Selecting among films that contain indium by ionisation energy

The task is to find which of 13 films that contain indium has an ionisation energy of 4.642 eV, within 0.040 eV. The ionisation energy is calculated for one candidate at a time with PBEsol in GPAW. Before these calculations, all structures had been relaxed with r2SCAN. Values of the band gap, known from earlier calculations, are available for every candidate:

\begin{tabular}{lrrr}
\hline
candidate & crystal structure & film & band gap (eV) \\
\hline
ZnIn2Se4(101) & I-42m & 10.2 Å & 1.033 \\
In2AsN(100) & Pmn2\_1 & 5.8 Å & 0.610 \\
InTlS2(100) & I4/mcm & 15.5 Å & 0.931 \\
InAlN2(11-20) & P3m1 & 8.3 Å & 0.825 \\
AlGaInP3(010) & Cm & 7.9 Å & 1.385 \\
GaInAs2(11-20) & P3m1 & 8.3 Å & 1.281 \\
In2SbAs(11-20) & R3m & 8.9 Å & 0.786 \\
AlGaIn2P4(010) & Cm & 10.1 Å & 1.052 \\
LiInO2(110) & I4\_1/amd & 9.2 Å & 1.581 \\
Ga3InSb2As2(11-20) & P3m1 & 10.7 Å & 0.667 \\
GaInSbP(11-20) & P3m1 & 6.3 Å & 0.321 \\
GaIn3P4(010) & Cm & 4.1 Å & 1.971 \\
Ga3In2As5(010) & Cm & 4.1 Å & 1.618 \\
\hline
\end{tabular}

The choice of candidate follows a trend from earlier results for films that contain indium: where the band gap is larger, the ionisation energy is mostly higher as well.

The first candidate is GaIn3P4(010), with an ionisation energy of 5.544 eV. The result lies above the target. Next is In2SbAs(11-20), whose band gap of 0.786 eV is smaller, and the calculation gives 4.662 eV. The value meets the target 4.642 eV within the tolerance, so this crystal is the result of the search.